Target: an electron affinity of 3.2 eV, within 0.1 eV. Candidates: 11 films that contain carbon. Each is calculated in turn with LDA in VASP. The crystal structures were relaxed beforehand with PBE.

Each candidate's band gap is already known from earlier calculations, as listed below.

| candidate | crystal structure | film | band gap (eV) |
|---|---|---|---|
| Si3GeC2(110) | C222_1 | 13.7 Å | 0.6 |
| KCaCO3F(11-20) | P-6m2 | 5.2 Å | 3.9 |
| HfSiC2(11-20) | R3m | 8.3 Å | 0.7 |
| CO2(100) | P4_12_12 | 8.2 Å | 4.9 |
| SiC(110) | zinc blende | 9.3 Å, H-capped | 2.0 |
| Si2GeC(100) | Pmn2_1 | 8.6 Å | 0.4 |
| In2CS(11-20) | R3m | 11.5 Å | 0.3 |
| KYC4(010) | C2/m | 9.7 Å | 2.3 |
| Na4ZrCO6(100) | C2 | 14.0 Å | 2.9 |
| Si3Ge5C2(010) | Cm | 7.3 Å | 0.3 |
| LiBC(11-20) | P6_3/mmc | 8.2 Å | 1.2 |

Earlier results for films that contain carbon show that those with a larger band gap mostly have a smaller electron affinity. This guides the choice of candidate.

First: Na4ZrCO6(100). Result: 1.8 eV. The last result is too low. A smaller band gap points to HfSiC2(11-20) (0.7 eV), which gives 3.4 eV. Linear estimate: a band gap of about 1.0 eV. Nearest remaining candidate: LiBC(11-20), at 1.2 eV. Result: 3.7 eV. Contrary to the guide, LiBC(11-20) moves the result away from the target. Other factors besides the band gap matter here. The search continues. Since the value is too high, SiC(110) is tried next for its larger band gap of 2.0 eV. It gives 3.3 eV. A match. Search finished after four runs.